Adjusting pressure to reach a target volume per atom in TiNi2RuSi8 (P2/m)

Using PET-OMat-S in UPET 0.3.1, runs on TiNi2RuSi8 (P2/m) are made at several values of pressure until the volume per atom comes to 13.98 Å³, within 0.03 Å³. Only the settings 0, 2, 4 and 6 GPa were available for the calculations.

At 0 GPa, the result was 14.55 Å³.

The present result is too high, and because pressure lowers the volume per atom, the appropriate side of the range is clear. The next run, at 2 GPa, returned 14.35 Å³.

The last two results, joined by a straight line, indicate roughly 5.7 GPa. At 6 GPa, the closest setting, the result was 13.97 Å³.

The result agrees with the target of 13.98 Å³ within the tolerance, so no further runs are needed. The search took three runs.